The task is to find the biaxial strain in the (0001) plane at which Ga5Sb3As2 (R3m) has a volume per atom of 26.829 Å³, allowing a deviation of 0.040 Å³. To do so, we perform calculations with PBEsol in VASP 6.6.1. It should be kept in mind that runs are possible at -0.75, 0, +0.75 and +1.5 % and at no other settings.

We begin at 0 % and obtain 26.209 Å³. The current value is too low. From physics we expect the following: stretching a crystal usually gives it more volume. Following this, we continue with +0.75 % and obtain 26.506 Å³. A linear estimate from the last two runs places the target near +1.57 %. The closest setting we can use is +1.5 %, and there the result is 26.802 Å³. Since this value is close enough to the target of 26.829 Å³, the search is complete. It took three runs.

For reference, every run from the preceding steps is collected in the following table, in the order of execution.

\begin{tabular}{lr}
\hline
strain (\%) & volume per atom (Å³) \\
\hline
0 & 26.209 \\
0.75 & 26.506 \\
1.5 & 26.802 \\
\hline
\end{tabular}